Which of 11 crystals of space group P6_3/mmc has a mean nearest-neighbour distance of 2.3710 Å, within 0.0300 Å? I calculate the mean nearest-neighbour distance with LDA in CP2K 2026.2, one candidate at a time. I already have the mean atomic mass for every candidate, as listed here.

```
candidate  mean atomic mass (u)
GaCuO2                     41.3
TiO2                       26.6
V3Sn                       67.9
GaCuSe2                    72.8
MnCoSi                     47.3
Cr2AlC                     35.7
ZnSe2                      74.4
GaCuS2                     49.3
MoS2                       53.4
Zr2SnC                     78.3
Zr3C2                      59.5
```

My choice was guided by earlier results for crystals of space group P6_3/mmc. In these, a higher mean atomic mass mostly comes with a larger mean nearest-neighbour distance.

1. For Cr2AlC, the first candidate, I get 2.0970 Å.
2. Since the value is below the target, I choose MoS2, whose mean atomic mass is higher at 53.4 u. Its result is 2.3855 Å.

It matches the target of 2.3710 Å, so the search ends with this crystal.